Finding the pressure at which Ba2SrTi3O9 (Cmmm) reaches a chosen minimum direct gap

Our question concerns Ba2SrTi3O9 (Cmmm): for which pressure is its minimum direct gap equal to 1.93 eV, within a tolerance of 0.01 eV? We answer it by calculation, using CP2K 2026.2 with PBE. In the present case, a calculation can be run at 0, 5, 10 and 20 GPa only.

Our starting point is 0 GPa, which gives 1.88 eV. With the first run at an end of the range and its result too low, the remaining candidates lie on one side. 10 GPa is run next and gives 1.95 eV.

The last two runs define a straight line, which crosses the target at approximately 7.1 GPa. At the nearest available setting, 5 GPa, we obtain 1.92 eV. This lies within the tolerance, and we stop the search at this point.